The task is to find the biaxial strain in its plane at which the mean nearest-neighbour distance of HfSeS (single layer) reaches 2.574 Å, within 0.001 Å. PBEsol calculations in VASP 6.6.1 provide the answer. The available runs cover 0, +0.8, +1.6 and +2.4 % and no settings in between.

The first run, at 0 %, gives 2.568 Å.

The current result is too low, and stretching a crystal usually moves its atoms apart. The search therefore tries +0.8 % next and obtains 2.574 Å.

The result lies within the tolerance, which ends the search after two runs.